The question was what biaxial strain in the (001) plane brings the minimum direct gap of SiO2 (P4_12_12) to 5.474 eV, give or take 0.009 eV. I searched for the answer with PBE in Quantum ESPRESSO. The settings available to me are -1.2, 0, +1.2 and +2.4 %, and nothing in between.

I began with 0 %, which gave 5.530 eV. The value was above the target. Since a single run doesn't show the direction, I made a second one at +2.4 %, which gave 5.413 eV. A straight line through the last two runs reaches the target at about +1.1 %. The nearest setting I could use was +1.2 %, and it gave 5.471 eV. That falls within the tolerance, so I did not need further runs. It took three runs in all.